Finding a crystal with a chosen Young's modulus among crystals that contain antimony

Which of 10 crystals that contain antimony has a Young's modulus of 134 GPa, within 3 GPa? To answer this, the Young's modulus is calculated for one candidate at a time with PET-OMat-S in UPET 0.3.1.

The following table lists the mean nearest-neighbour distance of the candidates, drawn from calculations carried out earlier.

| candidate | mean nearest-neighbour distance (Å) |
|---|---|
| Ta3Nb3Sb2 (R-3) | 2.74 |
| AlGaSbN (Pm) | 2.14 |
| MgSiSbAs (P-4) | 2.54 |
| InSb (wurtzite) | 2.87 |
| Ni2SbAs (Cm) | 2.47 |
| AlGa2InSb4 (Amm2) | 2.72 |
| GaSbO4 (C2/m) | 1.93 |
| LaSb (rock salt) | 3.27 |
| K3Zn2HgSb3 (R32) | 3.03 |
| Ca3Ag3SbAs2 (P-62m) | 2.90 |

For crystals that contain antimony, previous results indicate that the mean nearest-neighbour distance and the Young's modulus tend to move in opposite directions, a larger mean nearest-neighbour distance mostly accompanying a lower Young's modulus. The next candidate is chosen with this in mind.

1. The first candidate is AlGaSbN, with a Young's modulus of 82 GPa.
2. Since the result falls short of the target, GaSbO4 is chosen next for its smaller mean nearest-neighbour distance of 1.93 Å. Its value is 134 GPa.

This crystal matches the target within the tolerance and is the one sought.